**Finding a match in mean nearest-neighbour distance among crystals that contain cobalt**

I wanted one of 17 crystals that contain cobalt with a mean nearest-neighbour distance of 2.651 Å, within 0.020 Å. The candidates were calculated one by one with PET-OMat-S in UPET.

Here are the candidates with their known mean atomic mass:

```
candidate     structure  mean atomic mass (u)
Al6Co2RhRu3          Cm                 57.16
CoSi           P6_3/mmc                 43.51
CoPt3        Cu3Au type                161.04
TiCo2NiSi2       P2_1/c                 46.77
Mn2Fe2CoNi         P4mm                 56.53
Co3RhRu2           P3m1                 80.31
CoNi7Si4          P-3m1                 48.51
InCo3C            Pm-3m                 60.73
CoSnPb             Ima2                128.28
Fe3Co2Ni           Cmmm                 57.35
TiAl3Co4          Im-3m                 45.57
MnFeCoNi           Pmmm                 57.10
Co3Mo3SiGe2         P-6                 70.89
CoPd               Pmmm                 82.68
NaCo4Sb12          Im-3                101.17
FeCo2Pt3           C2/m                126.49
LaCoPdSi2         I-4m2                 72.09
```

The earlier results for crystals that contain cobalt point to a trend: a higher mean atomic mass mostly goes along with a larger mean nearest-neighbour distance. That's what guides the choice here.

The first calculation is for InCo3C. It gives 2.074 Å.

That's below the target. Next is CoPt3, whose mean atomic mass is higher at 161.04 u, and it gives 2.745 Å.

That's above the target. Next is CoSnPb, whose mean atomic mass is lower at 128.28 u, and it gives 2.783 Å.

CoSnPb went in the opposite direction to what the mean atomic mass suggested, so the mean atomic mass is only a rough guide. Since the result is above the target, I picked a crystal with a lower mean atomic mass, NaCo4Sb12 with 101.17 u, and got 2.606 Å.

That's too low, so next is a crystal with a higher mean atomic mass: FeCo2Pt3, at 126.49 u. It gives 2.663 Å.

This one meets the target of 2.651 Å, so the search ends here after five runs.